Picking one of the crystals of space group Pnma by its Young's modulus

The task is to find, among 10 crystals of space group Pnma, a crystal with a Young's modulus of 43.16 GPa give or take 9.00 GPa. We work through the candidates one by one, using PBE in VASP 6.6.1. From earlier calculations, we already know the mean nearest-neighbour distance of each candidate. The table below lists these values.

| candidate | mean nearest-neighbour distance (Å) |
|---|---|
| YCoO3 | 2.004 |
| MgCuP | 2.470 |
| MgAgP | 2.575 |
| CoReP | 2.221 |
| CoMoSi | 2.354 |
| LaSeBr | 3.045 |
| Li3NO4 | 1.581 |
| LiMgP | 2.549 |
| Mg3PN | 2.228 |
| PtSi | 2.437 |

We can use what earlier results tell us about crystals of space group Pnma. In these, the ones with a larger mean nearest-neighbour distance mostly have a lower Young's modulus, and this steers the search.

1. First up is Mg3PN. Its Young's modulus is 163.11 GPa.
2. That is too high, so next we take a crystal with a larger mean nearest-neighbour distance: MgAgP, whose mean nearest-neighbour distance is 2.575 Å. It gives 48.40 GPa.

This is the crystal that meets the target, found after two runs.